# Screening crystals that contain fluorine for a target band gap

Using the unnamed code with LDA, I determine which of 15 crystals that contain fluorine has a band gap of 2.88 eV, to within 0.30 eV, by calculating one candidate after another.

The table below lists the volume per atom of each candidate, taken from earlier calculations.

| candidate | volume per atom (Å³) |
|---|---|
| Zn3Sb4O6F6 (I-43m) | 13.66 |
| BaF2 (fluorite) | 18.41 |
| KCdCO3F (P-6m2) | 13.15 |
| NaF (rock salt) | 11.41 |
| LiF (rock salt) | 7.46 |
| KF (rock salt) | 17.20 |
| Y2CF2 (P-3m1) | 13.94 |
| CdF2 (fluorite) | 12.39 |
| BaMgAsF (P4/nmm) | 21.67 |
| NaHF2 (R-3m) | 10.98 |
| LiF (CsCl type) | 7.50 |
| Cs2NaAlF6 (R-3m) | 15.12 |
| InF (zinc blende) | 23.37 |
| RbCdCO3F (P-6m2) | 13.75 |
| InF3 (R-3c) | 13.58 |

In earlier results for crystals that contain fluorine, the ones with a larger volume per atom have mostly shown a smaller band gap. This guides which candidate I try next.

Run 1: KCdCO3F, with a band gap of 2.04 eV. With the result below the target, I go to a smaller volume per atom and calculate NaF (11.41 Å³). It gives 6.46 eV. The linear estimate points to a volume per atom of about 12.82 Å³. I take CdF2, whose volume per atom of 12.39 Å³ is nearest among the remaining ones, and get 2.99 eV. This is the crystal sought. The search is complete.